Among 9 films with (0001) faces, one with an ionisation energy of 4.732 eV, within 0.100 eV, was sought. Candidates were calculated one after another with LDA in GPAW 26.7.0.

The band gap of each candidate was known from earlier calculations and is listed below.

```
candidate,crystal structure,film,band gap (eV)
K3P(0001),P6_3/mmc,19.4 Å,0.28
Sn(0001),P6_3/mmc,"3.8 Å, H-capped",0.73
In2O3(0001),R-3c,4.8 Å,1.21
CdSnO3(0001),–,"15 Å, Cd at the surface",1.52
Te(0001),P3_121,11.9 Å,0.18
KMo3S3(0001),P6_3/m,8.8 Å,0.17
MgSnO3(0001),R-3,4.6 Å,3.24
GeS2(0001),P3_221,9.2 Å,1.33
Na3Bi(0001),P6_3/mmc,9.6 Å,0.18
```

The choice of candidates followed a trend seen in earlier results for films with (0001) faces: where the band gap was larger, the ionisation energy was mostly higher as well. First, MgSnO3(0001) was calculated. Its ionisation energy came out as 5.873 eV. The result lay above the target. The next candidate, CdSnO3(0001), had a smaller band gap (1.52 eV) and gave 6.652 eV. The rule of thumb failed for CdSnO3(0001), whose result lay further from the target. The band gap was therefore not the whole story, and the search proceeded. Since the value exceeded the target, Te(0001) was chosen for its smaller band gap of 0.18 eV. Its result was 5.352 eV. Above target, so the search moved to a smaller band gap: KMo3S3(0001) (0.17 eV) gave 4.666 eV. It matched 4.732 eV within the tolerance, which identified it as the crystal looked for. The search took four runs.